# The band gap of AlN (wurtzite) as the share of Al replaced by In is varied

Using PBEsol in VASP 6.6.1, we searched for the share of Al replaced by In at which AlN (wurtzite) has a band gap of 0.40 eV, within 0.10 eV. Only 0, 25, 50, 75 and 100 % are available as settings for the runs.

The run at 100 % gives 0.00 eV. The result of the first run was too low. That run used a setting at the end of the range, so only one side was left to search. With 50 %, the value was 1.19 eV. A straight line through the last two runs points to about 83 %. The run at 75 %, the nearest setting, gives 0.36 eV. The target was 0.40 eV, and this result is within the tolerance. The search ended after three runs.